The target is a Debye temperature of 152.83 K, within 9.00 K. The candidates are 12 crystals that contain arsenic. They are calculated one after the other with PBEsol in Quantum ESPRESSO.

Each candidate's mean atomic mass is already available. The table shows it:

| candidate | structure | mean atomic mass (u) |
|---|---|---|
| B6SbAsP4 | C222 | 32.12 |
| BaSrCd4As4 | C2/m | 97.43 |
| BaCaMg4As4 | P2/m | 57.43 |
| K4Ag2BiAs | Amm2 | 82.00 |
| InAsO3 | R3m | 47.55 |
| HgAs2O6 | P-31m | 49.60 |
| Li3As | P6_3/mmc | 23.94 |
| TiAs | rock salt | 61.39 |
| Al4As3P | Amm2 | 45.46 |
| ZnAlAsSe | R3m | 61.56 |
| Al3AsP2 | P3m1 | 36.30 |
| Mg6SbAs3 | Cm | 49.24 |

Earlier work on crystals that contain arsenic links mean atomic mass to Debye temperature. A higher mean atomic mass mostly comes with a lower Debye temperature. The choice of candidates follows this. The search begins with HgAs2O6. The result is 344.63 K. This is too high. The next candidate should have a higher mean atomic mass. K4Ag2BiAs, at 82.00 u, gives 155.39 K. This crystal meets the target. No further candidates are needed.